Searching among films that contain cadmium for a chosen surface energy

The task is to find, among 9 films that contain cadmium, one with a surface energy of 0.43 J/m², give or take 0.01 J/m². Candidates are calculated one by one with PBE+D3(BJ) in SIESTA.

Previous calculations supply the mean nearest-neighbour distance of all the candidates, gathered in the table below.

| candidate | crystal structure | film | mean nearest-neighbour distance (Å) |
|---|---|---|---|
| CdS(10-10) | wurtzite | 7.2 Å | 2.49 |
| HgCdTe2(11-20) | R3m | 6.9 Å | 2.81 |
| CdHgS2(11-20) | P3m1 | 4.2 Å | 2.50 |
| ZnCdO2(11-20) | R3m | 5.0 Å | 1.98 |
| MgCdSeS(11-20) | P3m1 | 4.2 Å | 2.47 |
| CdZnS2(11-20) | R3m | 4.0 Å | 2.35 |
| Cd2SeS(11-20) | P3m1 | 6.4 Å | 2.55 |
| CdSe(11-20) | wurtzite | 8.6 Å | 2.64 |
| ZnCdTe2(11-20) | R3m | 4.5 Å | 2.67 |

For films that contain cadmium, past results indicate that the mean nearest-neighbour distance and the surface energy tend to move in opposite directions. A larger mean nearest-neighbour distance therefore points to a lower surface energy, which informs the next choice.

We start with HgCdTe2(11-20), which gives 0.41 J/m². That is too low, so the next candidate should have a smaller mean nearest-neighbour distance: ZnCdTe2(11-20), with 2.67 Å. It gives 0.40 J/m². Here the rule of thumb fails: the value for ZnCdTe2(11-20) moves away from the target, so the mean nearest-neighbour distance cannot be all that matters. The search carries on. Since the value is below the target, a crystal with a smaller mean nearest-neighbour distance comes next. CdSe(11-20), whose mean nearest-neighbour distance is 2.64 Å, yields 0.43 J/m². This crystal is the one the search set out to find.